# Finding the volume per atom that gives Ti (bcc) a desired pressure

We want to find the volume per atom at which Ti (bcc) has a pressure of −9.3 GPa, to within 1.0 GPa, using revPBE calculations in VASP. Calculations are available only at the following settings: 15.589, 16.298, 17.007, 17.715, 18.424 and 19.841 Å³.

The first run, at 17.007 Å³, gives 4.1 GPa. With the result too high, we can rely on a simple physical fact: a smaller volume means a higher pressure. The setting that this suggests next is 17.715 Å³, and it gives −0.2 GPa. A linear estimate from the last two points puts the target near 19.21 Å³, so we run at 19.841 Å³, the closest setting, and obtain −9.4 GPa. This is close enough to −9.3 GPa to end the search, which took three runs in total.